This section determines, by calculation with PBEsol in the unnamed code, the share of S replaced by Se that gives MgCdS2 (P3m1) a density of 4.311 g/cm³ to within 0.050 g/cm³. At settings other than 0, 25, 50, 75 and 100 %, no runs could be done.

The calculation at 50 % serves as a starting point and gives 4.062 g/cm³. The value lies below the target. To establish the direction of change, a further run is made at 25 %, which yields 3.805 g/cm³.

By a linear estimate based on the last two runs, the target lies at about 74 %. The next run is therefore at 75 %, with the result 4.292 g/cm³. This lies within the tolerance, and the search ends after three runs.

The following table records each run in the sequence in which it was made.

\begin{tabular}{lr}
\hline
share replaced (\%) & density (g/cm³) \\
\hline
50 & 4.062 \\
25 & 3.805 \\
75 & 4.292 \\
\hline
\end{tabular}